Screening crystals of space group P3m1 that contain nitrogen for a given effective hole mass

Which of 12 crystals of space group P3m1 that contain nitrogen has an effective hole mass of 0.611 mₑ, within 0.020 mₑ? Candidates are calculated one at a time with PBE in VASP. The following table gives the minimum direct gap of every candidate. These values come from earlier calculations.

| candidate | minimum direct gap (eV) |
|---|---|
| Al3B3PN5 | 1.06 |
| Sc2GaInN4 | 1.32 |
| Y3Al2InN6 | 1.19 |
| YAl2BN4 | 2.11 |
| Al7BN8 | 3.92 |
| GaB2PN2 | 1.15 |
| Y3Al2BN6 | 1.89 |
| ScAl3Ga2N6 | 2.73 |
| YAlIn2N4 | 0.74 |
| Al2In3BN6 | 0.52 |
| Al2Ga3In3N8 | 0.45 |
| B2PN | 0.92 |

Among crystals of space group P3m1 that contain nitrogen, a larger minimum direct gap has mostly gone together with a larger effective hole mass in earlier results, and the choice was made accordingly.

The search begins with B2PN, which gives 0.326 mₑ.

Since the value is too low, the next candidate should have a larger minimum direct gap. Y3Al2InN6 (1.19 eV) is chosen and gives 0.481 mₑ.

A straight line through the last two results puts the target at a minimum direct gap of about 1.42 eV. Of the crystals left, Sc2GaInN4 comes nearest, at 1.32 eV, and gives 0.621 mₑ.

This crystal is therefore the one that was looked for.